At which biaxial strain in the (001) plane does the density of Ba2TaAlO6 (P4/mmm) reach 7.60 g/cm³, within 0.02 g/cm³? I answer this question with calculations using PBEsol in SIESTA 5.4.2. The available data are limited to the settings -2, -1, 0, +1 and +2 %.

The run at 0 %, with which I began, gives 7.52 g/cm³.

The value so far is too low. Since stretching a crystal usually lowers its density, I move to -1 %, which gives 7.60 g/cm³.

This meets the target of 7.60 g/cm³ within the tolerance, which concludes the search.